Finding the biaxial strain in the (0001) plane that gives WMoSeS3 (P3m1) the wanted minimum direct gap

Which biaxial strain in the (0001) plane gives WMoSeS3 (P3m1) a minimum direct gap of 0.737 eV, within 0.020 eV? Calculations with GFN1-xTB in tblite 0.8.0 settle this. The workflow accepts only -2, -1, 0, +1 and +2 % as settings, so the answer has to come from this list.

Our first run uses -2 % and returns 1.214 eV. Our first run sits at an extreme setting, and its value comes out too high. Only settings on one side remain, so we try -1 % next, which gives 1.067 eV. The linear estimate from the last two runs points to about +1.2 %, so we run the nearest setting, +1 %, and get 0.807 eV. From the last two runs, a linear estimate gives about +1.5 %. The nearest setting we can use is +2 %, and it gives 0.697 eV. No setting reaches 0.737 eV within the tolerance. The target lies between the results for +1 % and +2 %, but neither comes close enough. The closest is +2 %, with 0.697 eV. A straight line between the two results reaches 0.737 eV at about +1.6 %.